**Which of the crystals of the CsCl type had the wanted Fermi velocity**

To find which of 10 crystals of the CsCl type reached a Fermi velocity of 4.59 ×10⁵ m/s, within 0.40 ×10⁵ m/s, candidates were calculated singly with PBE in GPAW 26.7.0.

Below are the candidates together with their volume per atom, as found in earlier calculations.

```
candidate,volume per atom (Å³)
LaMg,31.3
RhRu,14.4
TiRh,15.1
MgSc,23.2
InPb,29.6
MgZn,18.0
FePd,14.2
NbW,16.9
TaW,17.0
NaIn,27.1
```

This rule held for crystals of the CsCl type in earlier results: those with a larger volume per atom mostly had a higher Fermi velocity. It shaped the order of the search.

First came NbW, and its Fermi velocity turned out to be 7.74 ×10⁵ m/s. The value was too high, pointing to a smaller volume per atom. The next candidate, RhRu with 14.4 Å³, gave 2.78 ×10⁵ m/s. Joining the last two results with a straight line suggested a volume per atom near 15.3 Å³. TiRh, at 15.1 Å³, was the nearest remaining choice and gave 3.40 ×10⁵ m/s. That was where the search stopped. Both the earlier results and the guiding rule pointed to a volume per atom between 15.1 Å³ and 16.9 Å³, but none of the remaining candidates sat in that window. TiRh had come closest, at 3.40 ×10⁵ m/s.